At what biaxial strain in the (0001) plane does GaS (P6_3/mmc) reach a band gap of 1.60 eV, within 0.01 eV? To find out, I run calculations with PBE+D3(BJ) in GPAW. Runs are possible only at the following settings: -2.25, -1.5, -0.75 and 0 %.

At 0 % the result is 1.53 eV.

The starting point was the extreme setting, and the value it produced was too low. Because no setting lies further out, the remaining candidates are all on one side. Running -0.75 % gives 1.59 eV.

This lies within the tolerance of the target, so the search ends here.